Which of these 9 crystals that contain magnesium has an electronic permittivity of 3.515, within 0.100? I calculate the electronic permittivity one candidate at a time, with r2SCAN+D3(BJ) in the unnamed plane-wave code. The structures were relaxed beforehand with r2SCAN. Earlier calculations give the band gap of each candidate:

| candidate | structure | band gap (eV) |
|---|---|---|
| MgGeO3 | R-3 | 4.8 |
| Mg2Cd2Te3S | Cm | 1.7 |
| Mg2GeSnO6 | R3 | 4.0 |
| Mg4ClF7 | Pm | 5.1 |
| MgSnO3 | R-3 | 3.5 |
| MgSiP2 | I-42d | 1.6 |
| Mg2Cd2TeS3 | Cm | 1.5 |
| LaMg2TaO6 | C2/m | 3.7 |
| Mg2Zn3CdO6 | Cm | 1.6 |

Earlier results for crystals that contain magnesium show that those with a larger band gap mostly have a lower electronic permittivity. I use this to choose candidates.

I start with LaMg2TaO6. Its electronic permittivity comes out at 3.871. That is above the target. Next is Mg2GeSnO6, with a larger band gap of 4.0 eV. Result: 3.494. That is the crystal sought. I needed two runs to find it.